This memo describes a search for the biaxial strain in the (0001) plane at which WMoTe2Se2 (P-6m2) has a density of 8.89 g/cm³, with a tolerance of 0.01 g/cm³. The calculations use SevenNet-0+D3(BJ) in SevenNet. Only the following settings can be evaluated: -2.25, -1.5, -0.75 and 0 %.

An initial run is made at 0 % and gives 8.66 g/cm³.

The value so far is too low. Since stretching a crystal usually lowers its density, the next run uses -1.5 %, which gives 8.82 g/cm³.

The linear estimate based on the last two runs is approximately -2.16 %. The closest setting that can be used is -2.25 %, and it yields 8.89 g/cm³.

The result agrees with the target of 8.89 g/cm³ within the tolerance, so no further runs are needed.